The question is which strain along [001] under uniaxial stress brings the Fermi velocity of TiNiSi2 (P4/mmm) to 4.13 ×10⁵ m/s, within 0.01 ×10⁵ m/s. Calculations with PBEsol in GPAW answer it. The set of possible settings is limited to 0, +0.8, +1.6 and +2.4 %.

At +1.6 %, the first result is 4.19 ×10⁵ m/s.
The result lies above the target. With one point, the trend is unknown. The next run, at +0.8 %, gives 4.25 ×10⁵ m/s.
A straight line through the last two results points to roughly +2.40 %. The next run uses +2.4 %, the nearest setting. It yields 4.13 ×10⁵ m/s.
This is close enough to 4.13 ×10⁵ m/s. The search is complete.